Using LAK in VASP 6.6.1, we calculate the effective electron mass of 11 crystals that contain magnesium one by one until a value of 0.462 mₑ, within 0.010 mₑ, is found.

Earlier calculations provide the minimum direct gap of each candidate, listed as follows.

```
candidate  structure  minimum direct gap (eV)
MgAl2O4          R3m                    5.696
Sr2MgTeO6      Fm-3m                    3.581
SrMgS2          R-3m                    4.210
MgSiN2         I-42d                    4.731
MgZr2O5         Cmcm                    5.052
MgZnSe2         P3m1                    2.543
Mg3ZnSe4      P4/mmm                    1.469
Mg2Sb2O7        C2/m                    3.309
MgZnTe2          R3m                    1.937
MgZnSe2         R-3m                    1.341
BaMgTe4       P2_1/c                    1.637
```

Earlier results for crystals that contain magnesium link a larger minimum direct gap to a larger effective electron mass in most cases, and the candidates are chosen accordingly.

MgZr2O5 is calculated first and gives an effective electron mass of 1.621 mₑ.

Being above the target, the result calls for a smaller minimum direct gap. The next candidate, Mg3ZnSe4 at 1.469 eV, gives 0.273 mₑ.

Linear estimation from the last two results points to a minimum direct gap of about 1.971 eV. We take MgZnTe2, whose minimum direct gap of 1.937 eV is the closest available, and obtain 0.145 mₑ.

The result for MgZnTe2 moved away from the target, against the rule of thumb, so the minimum direct gap is not the only factor. The search continues. To raise the result, we select Mg2Sb2O7, with a larger minimum direct gap of 3.309 eV. Its value is 0.361 mₑ.

A straight line through the last two results puts the target at a minimum direct gap of about 3.951 eV. Of the remaining candidates, SrMgS2 comes nearest (4.210 eV), and it gives 0.465 mₑ.

It is the crystal that was looked for, and the search ends here.